Our target is a volume per atom of 17.6 Å³, within 0.7 Å³, among 10 crystals that contain aluminium. Candidates are calculated one at a time with PET-OMat-S in UPET.

We start from the mean atomic mass, known in advance for all candidates:

| candidate | structure | mean atomic mass (u) |
|---|---|---|
| Al3In3PN5 | P3m1 | 44 |
| Al2GaBiSb4 | P-4m2 | 102 |
| AlFe5Si4 | P4/mmm | 42 |
| Al5InSb6 | C222 | 82 |
| Al3Ga3As5P | P3m1 | 58 |
| Ti4AlCuSe8 | F-43m | 65 |
| Al5Cu5Ru2 | R3 | 55 |
| ScAl2GaIn2N6 | Cm | 40 |
| Al4AsN3 | P3m1 | 28 |
| AlGaIn2N4 | I-4 | 48 |

In earlier results for crystals that contain aluminium, candidates with a higher mean atomic mass mostly also had a larger volume per atom, so we let the mean atomic mass steer the search.

First in line is Al5InSb6. Its volume per atom is 31.2 Å³. Since the value is too high, the next candidate should have a lower mean atomic mass. We chose ScAl2GaIn2N6, with 40 u, and found 13.2 Å³. A linear estimate from the two latest results points to a mean atomic mass around 50 u, and AlGaIn2N4 (48 u) is the nearest candidate still left. It gives 13.4 Å³. The result falls short of the target, which points to a higher mean atomic mass. We therefore take Al3Ga3As5P (58 u) and obtain 23.2 Å³. The last two results, joined by a straight line, suggest a mean atomic mass of about 52 u. Among the remaining crystals, Al5Cu5Ru2 with 55 u is closest. Its result is 13.5 Å³. In short, the search comes up empty. Judging by the results so far and the rule we followed, the wanted crystal should have a mean atomic mass between 55 u and 58 u, but the candidates not yet computed all lie outside this range. The closest value we obtained was 13.5 Å³, for Al5Cu5Ru2.